At what share of Se replaced by Te does the maximum zone-centre vibration frequency of CdSe (wurtzite) come to 180.9 cm⁻¹, within 2.0 cm⁻¹? This is settled by calculations with UPET 0.3.1 using PET-OMAD-S. Only the settings 0, 25, 50, 75 and 100 % are accessible to the calculations, which restricts the comparison to these points.

The opening run is made at 75 % and returns 168.2 cm⁻¹. Being too low, the value calls for a second run to find the direction, and at 25 % this yields 179.6 cm⁻¹. This lies within the tolerance, and the search ended there.